This search sought the biaxial strain in the (0001) plane giving WSiC2 (P3m1) a mean nearest-neighbour distance of 1.932 Å, within 0.001 Å. All runs used PBEsol with Quantum ESPRESSO 7.5. Runs were possible only at 0, +0.75, +1.5 and +2.25 %.

The first run, at 0 %, gave 1.929 Å. It is known that stretching a crystal usually moves its atoms apart. Because the current value was too low, +1.5 % was chosen next. It gave 1.942 Å. Results at 0 % and +1.5 % lay above and below the target, so +0.75 % was chosen next, giving 1.936 Å. The target, 1.932 Å, was bracketed by 0 % and +0.75 % but not reached within the tolerance by either. Of the two, 0 % was closer and gave 1.929 Å. On a straight line between the results, the target fell at about +0.32 %.